Which of 12 crystals of four elements has a maximum zone-centre phonon frequency without LO shift of 782.8 cm⁻¹, within 30.0 cm⁻¹? Candidates were calculated one at a time using HISS in the unnamed code.

Earlier calculations had given the following values of mean nearest-neighbour distance for the candidates.

| candidate | mean nearest-neighbour distance (Å) |
|---|---|
| Ga2Cu2Se3S (C2) | 2.3373 |
| Ba2TaFeO6 (Fm-3m) | 2.1658 |
| Zn2SiSnO6 (R3) | 1.8494 |
| La2TaN3O (Immm) | 2.1369 |
| Ti2SiGeO8 (I-4m2) | 1.7117 |
| Sc2TaN3O (Immm) | 1.9314 |
| BaSrHf2O6 (Imm2) | 2.1875 |
| AlGaIn2Te4 (I-42m) | 2.8155 |
| Y2TaN3O (Immm) | 2.0522 |
| Al2Ag2SeS3 (C2) | 2.3458 |
| TaAl2N3O (Immm) | 1.8255 |
| Ga2TeSeS (Cc) | 2.3708 |

Previous results for crystals of four elements had shown that a larger mean nearest-neighbour distance was mostly accompanied by a lower maximum zone-centre phonon frequency without LO shift, and the next pick was based on this.

Run one was done for AlGaIn2Te4 and gave 328.9 cm⁻¹. To bring the value up, a smaller mean nearest-neighbour distance was needed. Ga2Cu2Se3S, at 2.3373 Å, was calculated and returned 352.6 cm⁻¹. Too low. The next candidate, Zn2SiSnO6, had a smaller mean nearest-neighbour distance (1.8494 Å) and gave 820.7 cm⁻¹. Drawing a straight line through the last two points gave a mean nearest-neighbour distance of about 1.8889 Å. Sc2TaN3O, with 1.9314 Å, was nearest among those left and yielded 869.4 cm⁻¹. For Sc2TaN3O, the value went the wrong way despite the mean nearest-neighbour distance. Other factors evidently played a part, and the search went on. With the result too high, the search moved to a larger mean nearest-neighbour distance: Y2TaN3O (2.0522 Å), which gave 798.2 cm⁻¹. This crystal satisfied the criterion, and the search was closed.